### Finding a crystal with a target minimum optical phonon frequency among crystals that contain aluminium

Our target is a minimum optical phonon frequency of 95.15 cm⁻¹, with a tolerance of 4.00 cm⁻¹, somewhere among 12 crystals that contain aluminium. We calculate the candidates one by one with PET-OMAD-S+D3(BJ) in UPET.

Earlier calculations have already provided the bulk modulus of these candidates. They are listed here.

```
candidate    structure  bulk modulus (GPa)
AlGa3InN5           Cm                 186
GaAlSb2          I-42d                  55
AlIn2AsP2         P3m1                  71
Al4Ga3As6N         R3m                  78
Sc2AlGa2N5         R3m                 229
AlGa2As2P        I-4m2                  76
Al2AsP             R3m                  80
Al3SbAsP          Imm2                  71
Sc2Al3GaN6        P3m1                 233
Sc3Al3In2N8         Cm                 180
Al5AsP4            I-4                  84
Y2ScAlN4            Cm                 180
```

In earlier results for crystals that contain aluminium, the minimum optical phonon frequency has mostly been higher where the bulk modulus is higher, so the bulk modulus serves as a guide for picking candidates.

For the first candidate, Sc3Al3In2N8, the calculation gives 11.93 cm⁻¹.

The result is below the target. We move to a crystal with a higher bulk modulus, Sc2Al3GaN6 at 233 GPa, and obtain 106.27 cm⁻¹.

From a straight line through the last two points, the target should lie near a bulk modulus of 227 GPa. Among the remaining candidates, Sc2AlGa2N5 (229 GPa) is closest, and it yields 110.86 cm⁻¹.

The result for Sc2AlGa2N5 does not follow the rule of thumb and moves away from the target. We keep in mind that the bulk modulus is not the only factor and go on. Since the value is too high, we pick AlGa3InN5, whose bulk modulus is lower at 186 GPa. The calculation gives 93.71 cm⁻¹.

This crystal therefore meets the target of 95.15 cm⁻¹, and the search is complete after four runs.